# Dependence of the density of CsPbF3 (cubic perovskite) on biaxial strain in the (001) plane

At which biaxial strain in the (001) plane does CsPbF3 (cubic perovskite) reach a density of 5.502 g/cm³, within 0.020 g/cm³? This is determined by calculations with MACE-MPA-0 in MACE 0.3.16. The permitted settings are -2, -1, 0, +1 and +2 %. No other values can be requested.

The first run, at 0 %, gives 5.575 g/cm³.

The current value is too high. Since stretching a crystal usually lowers its density, the next setting is +1 %, which gives 5.489 g/cm³. This value meets the target within the tolerance, and the search is finished after two runs.